### Maximum zone-centre phonon frequency without LO shift of SiC (P-6m2) tuned by strain along [11-20] under uniaxial stress

The question was at which strain along [11-20] under uniaxial stress the maximum zone-centre phonon frequency without LO shift of SiC (P-6m2) came to 1046.73 cm⁻¹, within 2.00 cm⁻¹. This was answered by LDA calculations in VASP. Settings available for the runs: -3, -2, -1 and 0 %. Nothing in between could be run.

The first run, at 0 %, gave 1020.12 cm⁻¹. The first run had used a setting at one end of the range, and its result was too low. Only settings on one side were left, so -1 % came next. It gave 1033.35 cm⁻¹.

The last two results, joined by a straight line, put the target near -2.0 %. The next run was at -2 %, the closest available, and gave 1046.62 cm⁻¹. The result lay within the tolerance, so the search stopped there.